Locating a crystal with a set bulk modulus among crystals of space group Cm that contain nitrogen

Objective: a bulk modulus of 33.86 GPa ± 6.00 GPa among 11 crystals of space group Cm that contain nitrogen. Method: PBEsol in VASP, one candidate per run. The formation energy of each candidate is known from earlier calculations and is listed below.

```
candidate      formation energy (eV/atom)
GaIn3N4                            -0.136
CuAg2Se2C3SN3                       0.305
Al2GaSb2N                          -0.219
GaBAsN                             -0.208
Al2GaPN2                           -0.787
Sc2AlInN4                          -1.251
B4P3N                              -0.310
As2PN5                              0.318
Ga3InN4                            -0.427
Y2ScInN4                           -1.390
CuAg2SeC3S2N3                       0.262
```

In earlier results for crystals of space group Cm that contain nitrogen, formation energies and bulk moduli mostly moved in opposite directions: a higher formation energy, a lower bulk modulus. This trend guides the selection here. Al2GaSb2N is calculated first and gives 73.67 GPa. Above target. The next candidate, CuAg2SeC3S2N3, has a higher formation energy of 0.262 eV/atom and returns 37.94 GPa. That matches the target of 33.86 GPa, so this crystal is the one sought. The search is complete after two runs.